The workflow varies the thickness of a film with (110) faces for InAs (zinc blende). It stops when the calculated electron affinity is within 0.1 eV of 3.9 eV. All runs use PBE in GPAW. Calculations are restricted to the settings 4.4, 8.8, 13.1 and 17.5 Å.

The search starts at 17.5 Å. The result is 4.4 eV. An extreme setting was used first. Its result is too high. This leaves the settings on one side only. The workflow selects 13.1 Å from them and obtains 4.2 eV. More change in the same direction is needed. The next run uses 4.4 Å. It yields 3.4 eV. Since the target lies between the values at 4.4 Å and 13.1 Å, the search narrows to that range. The next setting is 8.8 Å. It gives 3.9 eV. The target of 3.9 eV is reached within the tolerance. The search stops after four runs.